Choosing among crystals of space group Amm2 by mean nearest-neighbour distance

The task is to find, among 12 crystals of space group Amm2, a crystal whose mean nearest-neighbour distance is 2.5706 Å. A deviation of 0.0400 Å is allowed. The calculations use SevenNet-l3i5 in SevenNet 0.13.0, one crystal after another.

The mean atomic mass is known in advance for each crystal. Here are the values.

```json
[
  {"candidate": "TiTaAl2", "mean atomic mass (u)": 70.7},
  {"candidate": "Al3CoNiCu", "mean atomic mass (u)": 43.7},
  {"candidate": "Si3SnC4", "mean atomic mass (u)": 31.4},
  {"candidate": "CsLuTi2O6", "mean atomic mass (u)": 50.0},
  {"candidate": "LaDyNi2C4", "mean atomic mass (u)": 58.4},
  {"candidate": "KLiH2O2", "mean atomic mass (u)": 13.3},
  {"candidate": "LiAg3Pd2H4", "mean atomic mass (u)": 54.7},
  {"candidate": "KSn2BiO6", "mean atomic mass (u)": 58.1},
  {"candidate": "Zr2HfTiN2", "mean atomic mass (u)": 72.8},
  {"candidate": "TaNbW2Mo2", "mean atomic mass (u)": 138.9},
  {"candidate": "KB3C5", "mean atomic mass (u)": 14.6},
  {"candidate": "Sr2HfTiO6", "mean atomic mass (u)": 49.8}
]
```

To choose, we look at earlier results for crystals of space group Amm2. There, a larger mean nearest-neighbour distance mostly goes with a higher mean atomic mass.

Start with KSn2BiO6. Its mean nearest-neighbour distance is 2.1548 Å. Too low. We move to a higher mean atomic mass and choose Zr2HfTiN2 (72.8 u). This gives 2.1819 Å. We are too low. A crystal with a higher mean atomic mass should help. TaNbW2Mo2 has 138.9 u and gives 2.7380 Å. The results so far and the search rule place the wanted mean atomic mass between 72.8 u and 138.9 u. None of the untried candidates has a mean atomic mass in that range. The closest result was that of TaNbW2Mo2, at 2.7380 Å. The search ends here after three runs.